### Finding the right Young's modulus among crystals of three elements

We want a crystal with a Young's modulus of 62.40 GPa, within 8.00 GPa, from a list of 14 crystals of three elements. Method: MACE-MPA-0+D3(BJ), program: MACE 0.3.16, one candidate per run. The table below gives the mean nearest-neighbour distance of each candidate, taken from earlier calculations.

| candidate | structure | mean nearest-neighbour distance (Å) |
|---|---|---|
| Al5As3P2 | R3m | 2.4021 |
| Ba2Cu2O3 | C2/m | 2.0068 |
| LiBiO3 | R-3c | 1.9487 |
| HfTeO4 | Cmmm | 2.1097 |
| Sc2ZnO4 | spinel | 2.0551 |
| Bi4Te3Se3 | Pm | 2.9020 |
| ScGa3O6 | R3 | 1.9501 |
| TiNiCl6 | R3 | 2.3545 |
| Mg2PbI6 | R3m | 3.0274 |
| Al2TeO6 | P-42_1m | 1.8679 |
| Ga2SeS | P3m1 | 2.4039 |
| RbK5Br6 | C2/m | 3.2664 |
| Al2SeS2 | Imm2 | 2.3039 |
| ScTaO4 | Cmmm | 2.0056 |

In earlier results for crystals of three elements, those with a larger mean nearest-neighbour distance mostly showed a lower Young's modulus. So we lean on the mean nearest-neighbour distance when choosing. We started with Mg2PbI6. Its Young's modulus comes out at 23.18 GPa. That falls short. Trying a smaller mean nearest-neighbour distance with Bi4Te3Se3 (2.9020 Å) gives 33.83 GPa. Linear estimate: a mean nearest-neighbour distance of about 2.5656 Å. The nearest remaining candidate is Ga2SeS at 2.4039 Å, which gives 54.52 GPa. This one fits 62.40 GPa within the tolerance, so the search ends here after three runs.